Using rigid-ion Morse in LAMMPS, we look for the strain along [001] under uniaxial stress that brings the volume per atom of BaTiO3 (cubic perovskite) to 12.79 Å³, allowing a tolerance of 0.01 Å³. It should be kept in mind that the calculations were restricted to -2, -1, 0, +1 and +2 %.

A first calculation at 0 % gives a value of 12.82 Å³. The current value is too high, and the physics offers a clear guide here: stretching a crystal usually gives it more volume. Following this, the search turns to -1 %, where the value is 12.79 Å³. With the result now inside the tolerance, the search ends. It required two runs in all.